Using LDA in Quantum ESPRESSO 7.5, we calculate the electron affinity of 14 films with (11-20) faces that contain phosphorus one by one until a value of 4.537 eV, within 0.040 eV, is found.

We begin from the band gap of the candidates, taken from earlier calculations and given in the table that follows.

```
candidate             crystal structure                    film  band gap (eV)
AlGa2P3(11-20)                     P3m1                   7.7 Å            1.1
GaAlP2(11-20)                      P3m1                   9.6 Å            1.6
Al2In3AsP4(11-20)                   R3m                   6.1 Å            0.5
Ga2SbP(11-20)                         –  8 Å, Sb at the surface            0.8
Ga4SbAsP2(11-20)                      –  8 Å, As at the surface            0.9
B2PN(11-20)                         R3m                   5.8 Å            1.0
In3AsP2(11-20)                     P3m1                   6.3 Å            0.4
Ga3SbP2(11-20)                     P3m1                   4.0 Å            1.5
B3SbAsP(11-20)                     P3m1                   3.4 Å            1.2
Al2Ga2In2As5P(11-20)                  –   8 Å, P at the surface            1.0
Al3In2As3P2(11-20)                  R3m                   6.1 Å            0.3
GaP(11-20)                     wurtzite                   7.6 Å            1.6
NaSnP(11-20)                     P6_3mc                   3.8 Å            0.7
AlGa4As3P2(11-20)                   R3m                   3.9 Å            1.6
```

To guide the choice, we rely on earlier results for films with (11-20) faces that contain phosphorus: in these, a larger band gap is mostly found together with a smaller electron affinity.

For GaAlP2(11-20), the first candidate, the calculation yields 4.217 eV. We are below the target, so a crystal with a smaller band gap comes next. For AlGa2P3(11-20), with 1.1 eV, the value is 4.520 eV. This crystal therefore meets the target of 4.537 eV within the tolerance, and the search ends after two runs.